Picking out one of the films that contain tungsten by its surface energy

The question is which of 13 films that contain tungsten has a surface energy of 1.2 J/m², within 0.1 J/m². The surface energy is calculated for one candidate at a time with PBE in VASP 6.6.1.

For each candidate, the mean nearest-neighbour distance is known from previous calculations and is shown below.

```
candidate	crystal structure	film	mean nearest-neighbour distance (Å)
MgW(100)	Cmmm	10.1 Å	2.6923
NbW(010)	Cmme	9.1 Å	2.7448
HgWTeO6(100)	P-42_1m	8.0 Å	1.8733
WMoN2(11-20)	P3m1	5.9 Å	1.9694
TiNi4W(100)	C2/m	7.8 Å	2.5316
W3Si5Ge(010)	Fmm2	20.7 Å	2.5744
WP(100)	Pnma	14.2 Å	2.4619
TiWO4(100)	I-4m2	7.9 Å	1.9012
NbWO4(100)	Cmmm	10.6 Å	1.9745
WO3(100)	P4/ncc	8.0 Å	1.7899
WSiN2(11-20)	P3m1	4.3 Å	1.8383
WPbO4(001)	I4_1/a	6.1 Å	1.9265
TaW2Mo2(010)	Fmm2	9.1 Å	2.7117
```

Since earlier results for films that contain tungsten show that a larger mean nearest-neighbour distance mostly comes with a higher surface energy, that relation is used to decide which candidate to try.

1. Starting with TaW2Mo2(010), the calculation gives 2.9 J/m².
2. As the result lies above the target, the search continues with NbWO4(100), where the mean nearest-neighbour distance is smaller at 1.9745 Å, and obtains 1.4 J/m².
3. Drawing a straight line through the two most recent results suggests a mean nearest-neighbour distance near 1.8762 Å, so the next candidate is HgWTeO6(100), with 1.8733 Å, which yields 0.4 J/m².
4. A straight line through the last two results puts the target at a mean nearest-neighbour distance of about 1.9543 Å. Of the remaining candidates, WMoN2(11-20) comes closest at 1.9694 Å, and it gives 1.2 J/m².

Since this meets the target value 1.2 J/m², the search is finished.